The study searches 15 films with (010) faces for one with an ionisation energy of 4.9 eV, within 0.1 eV. We compute the ionisation energy for one candidate after another, using HSE06@PBE in GPAW 26.7.0. We take the crystal structures as relaxed with PBEsol and do not relax them again. Earlier calculations give the band gap of each candidate, as the table lists.

<table>
<tr><th>candidate</th><th>crystal structure</th><th>film</th><th>band gap (eV)</th></tr>
<tr><td>NaLiAl2O4(010)</td><td>C2/m</td><td>7.1 Å</td><td>4.766</td></tr>
<tr><td>Na3AlGeSe(010)</td><td>Ima2</td><td>20.6 Å</td><td>0.946</td></tr>
<tr><td>Ga4SbAsP2(010)</td><td>Cm</td><td>6.0 Å</td><td>0.721</td></tr>
<tr><td>Ga5AsP4(010)</td><td>Cm</td><td>7.8 Å</td><td>1.866</td></tr>
<tr><td>Al2GaInP4(010)</td><td>Cm</td><td>5.9 Å</td><td>1.190</td></tr>
<tr><td>SiGe5(010)</td><td>Imm2</td><td>18.0 Å, H-capped</td><td>1.175</td></tr>
<tr><td>HfSnO4(010)</td><td>P2_1/m</td><td>5.2 Å</td><td>3.519</td></tr>
<tr><td>Al2In3SbP4(010)</td><td>Cm</td><td>4.1 Å</td><td>2.289</td></tr>
<tr><td>SiGe(010)</td><td>C2/c</td><td>11.8 Å, H-capped</td><td>1.556</td></tr>
<tr><td>KIO3(010)</td><td>P2_1/m</td><td>12.7 Å</td><td>4.651</td></tr>
<tr><td>AlIn2As3(010)</td><td>Imm2</td><td>12.6 Å</td><td>1.575</td></tr>
<tr><td>GaInN2(010)</td><td>Pmc2_1</td><td>5.8 Å</td><td>1.818</td></tr>
<tr><td>Al3InAs4(010)</td><td>Cm</td><td>4.1 Å</td><td>2.453</td></tr>
<tr><td>Mg3Cd2O5(010)</td><td>Immm</td><td>8.9 Å</td><td>3.104</td></tr>
<tr><td>Al2GaInN4(010)</td><td>Cm</td><td>8.1 Å</td><td>2.617</td></tr>
</table>

Earlier work on films with (010) faces shows the ionisation energy mostly rising together with the band gap, so candidates with a larger band gap are expected to have a higher ionisation energy.

Our first calculation, on Ga5AsP4(010), returns 5.7 eV. Since the value lies above the target, we choose a smaller band gap and calculate Na3AlGeSe(010) (0.946 eV), which gives 2.9 eV. A linear estimate from the last two results suggests a band gap of about 1.603 eV. Among those left, AlIn2As3(010) is nearest, at 1.575 eV. Its result is 5.3 eV. A linear estimate from the last two results suggests a band gap of about 1.470 eV. Among those left, SiGe(010) is closest with 1.556 eV. Its result is 4.8 eV. With this result the search finds its crystal and stops after four runs.